# Search over isotropic strain for the shortest interatomic distance of SnS2 (P6_3mc)

The question was at which isotropic strain the shortest interatomic distance of SnS2 (P6_3mc) reached 2.518 Å, within 0.003 Å. It was answered with PBE+D3(BJ) calculations in the unnamed plane-wave code. Runs were available for -5.18, -4.62, -0.99 and 0 %, and only for these.

The run at -4.62 % came first and yielded 2.526 Å. It is known that stretching the lattice lengthens the bonds. With the value too high, -5.18 % was chosen next and gave 2.519 Å. The result lay within the tolerance of the target, so no further runs were made.